The task was to find, among 13 crystals of space group Imm2, one whose minimum direct gap was 0.74 eV within 0.10 eV. Candidates were calculated one at a time with r2SCAN in VASP.

The table below lists the volume per atom of each candidate from earlier calculations.

| candidate | volume per atom (Å³) |
|---|---|
| Zn2CdHg2S5 | 23.11 |
| AlB2Sb3 | 21.65 |
| Al2GaAs2P | 21.98 |
| Si3Ge2Sn | 23.12 |
| Al2GaSb2P | 26.07 |
| Zr2SiSnO8 | 11.38 |
| Mg2SiH2O5 | 11.50 |
| MgZn4O5 | 11.85 |
| In3As2P | 27.54 |
| Zn3SeS2 | 20.56 |
| AlGa4Sb5 | 29.00 |
| In2BP3 | 20.21 |
| Zn2Hg3Te4Se | 31.42 |

Among crystals of space group Imm2, earlier results had shown that the minimum direct gap was mostly smaller where the volume per atom was larger. We used this to pick candidates. The first candidate was Zn2Hg3Te4Se, with a minimum direct gap of 0.15 eV. The value fell short of the target, so we moved to a smaller volume per atom and took AlGa4Sb5 (29.00 Å³), which gave 0.66 eV. This was the crystal being looked for, and the search ended there.